This search seeks the pressure for which the mean nearest-neighbour distance of Zr2HfO6 (I4/mmm) equals 2.177 Å within 0.002 Å. All runs are PBEsol calculations in VASP. Only the settings 0, 3, 6 and 12 GPa are available for calculation.

Starting at 0 GPa, the result is 2.184 Å.

The last result was too high. The relevant physical fact is that pressure usually brings the atoms closer together. Accordingly, 6 GPa was chosen next. This run gave 2.168 Å.

A straight line through the last two runs reaches the target at about 2.6 GPa. The nearest available setting is 3 GPa, which gives 2.176 Å.

The target is met within the tolerance. The search ends with this run.